# A search over the biaxial strain in the (001) plane for a target density of Ba2ZrTiO6 (Amm2)

For Ba2ZrTiO6 (Amm2), I determine with PBEsol calculations in VASP the biaxial strain in the (001) plane at which the density comes to 5.87 g/cm³ within 0.02 g/cm³. Calculations were feasible at 0, +1, +2 and +3 % and at no other setting.

A first calculation at 0 % results in 6.08 g/cm³. At this point my result was too high. It is known that stretching a crystal usually lowers its density, so the next setting I chose was +2 %, and it yielded 5.92 g/cm³. Following a straight line through the last two runs, the target should lie near +2.6 %. The nearest available setting, +3 %, gives 5.84 g/cm³. Neither +2 % nor +3 % reaches 5.87 g/cm³ within the tolerance, although these neighbouring settings enclose it. I therefore report +3 %, whose result of 5.84 g/cm³ is the closest. From a linear interpolation between the two results, the target would be met at about +2.6 %.